Ba2HfTiO6 (Fm-3m): the biaxial strain in the (001) plane required for a specified mean nearest-neighbour distance

Calculations with PBEsol in the unnamed plane-wave code were used to establish the biaxial strain in the (001) plane at which Ba2HfTiO6 (Fm-3m) attained a mean nearest-neighbour distance of 2.1704 Å, with a tolerance of 0.0006 Å. The grid of settings comprised 0, +0.8, +1.6 and +2.4 % only.

The first run, at +2.4 %, gave 2.1796 Å. The result was too high. It is known that stretching a crystal usually moves its atoms apart. The search therefore moved to +1.6 %, and this run gave 2.1749 Å. A linear estimate from the last two runs placed the target near +0.83 %, so the next run was made at +0.8 %, the closest available setting. It gave 2.1707 Å. This lay close enough to the target of 2.1704 Å, and the search stopped after three runs.